### Screening of crystals that contain copper for a target maximum zone-centre phonon frequency without LO shift

Among 9 crystals that contain copper, a crystal with a maximum zone-centre phonon frequency without LO shift of 247.52 cm⁻¹, within 4.00 cm⁻¹, was sought. The maximum zone-centre phonon frequency without LO shift was calculated for one candidate at a time with PBEsol in the unnamed code.

The mean nearest-neighbour distance of each candidate, taken from earlier calculations, is listed below.

| candidate | mean nearest-neighbour distance (Å) |
|---|---|
| CuRu5 (P-6m2) | 2.60 |
| TiCu (P4/mmm) | 2.68 |
| Ta2CuRu (P4mm) | 2.64 |
| AlCuWMo (F-43m) | 2.65 |
| Cu3Pd (Cu3Au type) | 2.58 |
| CuInS2 (P-4m2) | 2.33 |
| AlCu2Pt (P-3m1) | 2.57 |
| Zr3Al3NiCu2 (P-62m) | 2.56 |
| Al2CuRh (P3m1) | 2.50 |

Among crystals that contain copper, a larger mean nearest-neighbour distance has mostly gone with a lower maximum zone-centre phonon frequency without LO shift in earlier results, and the selection was made accordingly. Starting with AlCuWMo, the maximum zone-centre phonon frequency without LO shift comes out as 296.67 cm⁻¹. The result is too high. The next candidate, TiCu, has a larger mean nearest-neighbour distance (2.68 Å) and gives 245.91 cm⁻¹. The result matches the target of 247.52 cm⁻¹ within the tolerance, so this is the crystal sought.